## Which of the crystals of space group Pmma has the wanted effective hole mass

Goal: an effective hole mass of 0.35 mₑ, with a tolerance of 0.05 mₑ. Candidates: 10 crystals of space group Pmma. Method: PBEsol in VASP 6.6.1, one crystal per run.

Earlier calculations give the minimum direct gap of each candidate:

| candidate | minimum direct gap (eV) |
|---|---|
| HfSnO4 | 3.0 |
| ScInN2 | 1.0 |
| CaPbO2 | 1.3 |
| YZrNO2 | 1.1 |
| AlHgNO | 1.9 |
| LaHfNO2 | 1.3 |
| KNaLi2Te2 | 2.0 |
| LuHfNO2 | 1.2 |
| LuZrNO2 | 1.1 |
| ZrTiO4 | 2.2 |

The choice rests on earlier results for crystals of space group Pmma. There, the effective hole mass is mostly larger where the minimum direct gap is larger.

KNaLi2Te2 comes first, with an effective hole mass of 0.53 mₑ. Too high. A crystal with a smaller minimum direct gap comes next: CaPbO2, at 1.3 eV. It gives 0.32 mₑ. Done in two runs: this crystal is the one that was looked for.